## Finding the biaxial strain in the (0001) plane that gives Al4GaInN6 (P3m1) a chosen minimum direct gap

This section determines the biaxial strain in the (0001) plane that brings the minimum direct gap of Al4GaInN6 (P3m1) to 1.58 eV within 0.01 eV. The calculations use PBE in CP2K 2026.2. The crystal structures used here come from an earlier relaxation with PBEsol. The setting must come from the list -0.75, 0, +0.75 and +1.5 %, as these are the only values at which a run is possible.

A first calculation at 0 % returns 1.53 eV. We are below the target but cannot yet tell which way to move, so we calculate at +0.75 % as well. This gives 1.58 eV. At +0.75 % the result, 1.58 eV, matches 1.58 eV within the tolerance. This ends the search.